The question is at which thickness of a film with (110) faces the minimum direct gap of ZnTe (zinc blende) reaches 3.2 eV, within 0.1 eV. Calculations with HSE06@PBE in GPAW answer it. The crystal structures had been relaxed with PBE before these calculations. Runs are possible only at the following settings: 4.4, 6.5, 8.7 and 10.9 Å.

Run 1: 10.9 Å. Result: 2.4 eV.
Step one took the extreme setting. The value came out too low. This leaves settings on a single side. 6.5 Å is chosen next. The result is 2.6 eV.
The target is still ahead in the same direction. The run at 4.4 Å gives 3.2 eV.
This matches the target of 3.2 eV closely enough. The search ends.

Below, the runs are listed in the order in which they were carried out.

| thickness (Å) | minimum direct gap (eV) |
|---|---|
| 10.9 | 2.4 |
| 6.5 | 2.6 |
| 4.4 | 3.2 |